The task is to find, among 11 crystals of space group Cm, one whose formation energy equals -0.6129 eV/atom to within 0.0900 eV/atom. Candidates are calculated one after another with SevenNet-l3i5, using SevenNet. The table below lists the candidates together with their mean nearest-neighbour distance, as obtained in earlier calculations.

```
candidate,mean nearest-neighbour distance (Å)
AlGa5SbN5,1.989
In3Sb2As,2.764
Zn2TeS,2.461
GaInAsP,2.466
ScInO3,2.082
Al2Ga3As5,2.486
HfTi2NbO8,1.930
ZrTi2NbSi8,2.524
Zn2GaIn3O8,2.029
Hf2CN,2.272
AlIn4SbAs4,2.619
```

The choice of candidates is guided by a trend seen in earlier results for crystals of space group Cm, in which a larger mean nearest-neighbour distance is mostly accompanied by a higher formation energy.

The search starts with AlIn4SbAs4, which gives -0.2471 eV/atom. Since the value is too high, the next candidate should have a smaller mean nearest-neighbour distance. ZrTi2NbSi8, with 2.524 Å, gives -0.5815 eV/atom. This crystal fulfils the requirement, and no further candidates need to be examined.